Using UPET 0.3.1 with PET-OMAD-S, we search for the pressure at which the lattice parameter c of HfWS5 (I4mm) equals 10.7114 Å, allowing 0.0400 Å. Runs can be performed at 0, 1, 2 and 3 GPa, but not at any intermediate setting.

A first run at 0 GPa gives 11.2637 Å. So far the value is too high. We know that pressure usually shortens the lattice parameters, so the search continues with 2 GPa and obtains 10.7325 Å. This matches the target of 10.7114 Å within the tolerance, so the search ends.